**Solving for the biaxial strain in its plane at which Bi3SbTe6 (single layer) reaches a target band gap**

The target is a band gap of 0.70 eV for Bi3SbTe6 (single layer), within 0.03 eV. The setting to vary is the biaxial strain in its plane. Each run uses MS2 in VASP 6.6.1. The search is limited to the settings 0, +0.8, +1.6 and +3.2 %.

The first run is at +1.6 %. It gives 0.78 eV.

The value lies above the target. The direction is not yet known. So we try +3.2 %, which gives 0.64 eV. The target 0.70 eV lies between the results for +1.6 % and +3.2 %. No setting exists between these two. Neither result is within the tolerance. The best available is +3.2 %, giving 0.64 eV. A line through both results meets the target at roughly +2.51 %.